Our task is to find, among 11 crystals that contain molybdenum, a crystal whose formation energy is −0.672 eV/atom, within 0.020 eV/atom. We use r2SCAN+D3(BJ) in VASP and calculate one candidate after another. Before we start, it helps to look at the volume per atom of each candidate. These values come from earlier calculations:

| candidate | structure | volume per atom (Å³) |
|---|---|---|
| Nb2Mo2Te3Se5 | Pm | 23.2 |
| MoTeSe | P-3m1 | 22.9 |
| WMoSeS3 | Pm | 18.5 |
| W3MoTe3SeS4 | Pm | 21.1 |
| WMo3Se4S4 | R3m | 19.1 |
| NbMo3Se2S6 | Pm | 18.8 |
| WMoSeS3 | Cm | 18.6 |
| WMoSe4 | P-3m1 | 20.5 |
| Nb2Mo2SeS7 | P3m1 | 18.9 |
| Mo2TeSe3 | P-3m1 | 21.6 |
| Mo2TeS3 | Cm | 19.9 |

For crystals that contain molybdenum, a larger volume per atom mostly goes with a higher formation energy, as earlier results show. That helps us decide which candidate to try. We begin with WMoSeS3 (Pm), and the result is −0.935 eV/atom. Too low. So we look for a larger volume per atom and choose W3MoTe3SeS4, at 21.1 Å³. Its result is −0.607 eV/atom. If we draw a straight line through the last two results, the target falls at a volume per atom of about 20.6 Å³. The closest remaining candidate is WMoSe4 (20.5 Å³), which gives −0.683 eV/atom. That is the crystal we wanted. The search ends here.